This report tracks a search for the pressure that brings the lattice parameter c of MgZn2SnO4 (C2/m) to 5.69 Å within 0.02 Å, using PBE+D3(BJ) in SIESTA. Only the settings 0, 4, 8 and 12 GPa are available for runs.

We start at 0 GPa and obtain 6.07 Å. The value so far is too high. Since pressure usually shortens the lattice parameters, the next run used 8 GPa, which gave 5.81 Å.

A linear estimate from the last two runs puts the target near 11.7 GPa. We run at 12 GPa, the closest available setting, and get 5.70 Å. This is close enough to the target, and the search ends after three runs.